I searched for the biaxial strain in the (001) plane that gives WO3 (P2_1/c) a band gap of 3.241 eV, accepting a deviation of 0.005 eV. All runs used GLLB-SC with GPAW 26.7.0. The crystal structures had been relaxed with PBEsol before these calculations. It should be said that the calculations are restricted to -0.75, 0, +0.75 and +1.5 %.

At 0 %, the calculation gives 3.486 eV. Too high, but with only one run the direction is unknown. A run at -0.75 % gave 3.585 eV.

Linearly, the target would be reached at about +1.86 %. The nearest setting available is +1.5 %, and it yields 3.226 eV. The results at 0 % and +1.5 % are on either side of the target. A run at +0.75 %, in between, gave 3.250 eV. This concludes the search without success. The results for +0.75 % and +1.5 % lie on either side of the target of 3.241 eV, and no setting exists between them, but both miss the tolerance. Closest is +0.75 %, which gives 3.250 eV. Linear interpolation puts the target at approximately +1.03 %.